The aim was a density of 11.2 g/cm³ for Ag (R-3m), to within 0.1 g/cm³, by adjusting the pressure. The calculations used EAM in LAMMPS 22 Jul 2025. The available settings are limited to 0, 2, 4 and 8 GPa, so the answer has to be taken from among these.

At 0 GPa, the calculation gives 10.5 g/cm³.
At this point the result is too low. It is known that pressure raises the density, so the search moves to 2 GPa. This gives 10.7 g/cm³.
A straight line through the last two runs reaches the target at about 7.0 GPa. The nearest available setting is 8 GPa, which gave 11.2 g/cm³.
This lies within the tolerance, so the search ends here.

The table that follows lists each of the runs described above, in the order in which they were carried out.

```
pressure (GPa),density (g/cm³)
0,10.5
2,10.7
8,11.2
```